Calculations with BLYP in VASP 6.6.1 are used to find the volume per atom at which the pressure of Se (diamond) comes to 0.0 GPa, within 0.4 GPa. The choice of setting is confined to 30.109, 32.848, 34.216 and 38.322 Å³, as runs cannot be performed anywhere else.

A first run was made at 38.322 Å³, giving −2.9 GPa. With the value so far being too low, the search is moved towards 32.848 Å³, because a smaller volume means a higher pressure. This run gives 1.6 GPa. A linear estimate from the last two runs places the target near 34.8 Å³. The closest available setting is 34.216 Å³, where 0.1 GPa was obtained. The tolerance is met, so the search is ended here.